For MoSe2 (P6_3/mmc), a minimum direct gap of 1.935 eV is wanted, within 0.008 eV. The biaxial strain in the (0001) plane that gives it is found from HSE06@PBE calculations in GPAW. Relaxation of the structures was done beforehand, with PBE+D3(BJ). Runs are possible only at 0, +0.5, +1 and +1.5 %.

A first run at 0 % gives 2.047 eV. Too high a value was returned by the first run. That run had been made at an extreme setting. For this reason the remaining candidates all lie on one side, and +0.5 % is taken next. The result is 1.992 eV. The target is placed at about +1.02 % by a straight line through the last two runs. The run at +1 %, the nearest setting, gives 1.938 eV. The tolerance is met, so no further runs are needed.